### Finding the share of N replaced by As at which InN (rock salt) reaches the wanted volume per atom

Using PBEsol in VASP, I looked for the share of N replaced by As that brings the volume per atom of InN (rock salt) to 15.662 Å³, to within 0.500 Å³. Keep in mind that we can run it at 0, 25, 50, 75 and 100 %, and at no other setting.

The first setting tried was 0 %, and it gave 12.568 Å³. Next comes 50 %, with a result of 18.020 Å³. The reason for this choice is that the first run, at an end of the available settings, gave a value that was too low, which leaves only one side open. Going by a straight line through the last two points, the target should be reached near 28 %. The nearest available setting, 25 %, gave 15.370 Å³. This result is close enough to 15.662 Å³, so no further runs are needed. The search took three runs in total.